Which of 10 crystals that contain caesium has a density of 3.0 g/cm³, within 0.1 g/cm³? To answer this, the density is calculated candidate by candidate at the RPBE level using SIESTA 5.4.2. Known values of the mean atomic mass for all candidates are summarised as follows.

```json
[
  {"candidate": "Cs6TeSF2", "structure": "Fm-3m", "mean atomic mass (u)": 99.51},
  {"candidate": "CsRbPtCl6", "structure": "F-43m", "mean atomic mass (u)": 69.57},
  {"candidate": "CsC8", "structure": "Fddd", "mean atomic mass (u)": 25.44},
  {"candidate": "CsHgCl3", "structure": "cubic perovskite", "mean atomic mass (u)": 87.97},
  {"candidate": "Cs3SF", "structure": "Pm-3m", "mean atomic mass (u)": 89.96},
  {"candidate": "Cs2LiLaCl6", "structure": "Fm-3m", "mean atomic mass (u)": 62.44},
  {"candidate": "Cs2BaTiS4", "structure": "P-3m1", "mean atomic mass (u)": 72.41},
  {"candidate": "Cs2BaZrS4", "structure": "P-3m1", "mean atomic mass (u)": 77.83},
  {"candidate": "Cs2CdHgCl6", "structure": "Fm-3m", "mean atomic mass (u)": 79.15},
  {"candidate": "Cs2NaLaCl6", "structure": "Fm-3m", "mean atomic mass (u)": 64.04}
]
```

Among crystals that contain caesium, previous calculations show that a higher mean atomic mass generally accompanies a higher density. The selection is informed by this correlation.

Cs2BaZrS4 is calculated first and gives 3.9 g/cm³. As this exceeds the target, a crystal with a lower mean atomic mass is chosen next: Cs2LiLaCl6, with 62.44 u, which gives 3.1 g/cm³. Cs2LiLaCl6 meets the target with 3.1 g/cm³, after two runs.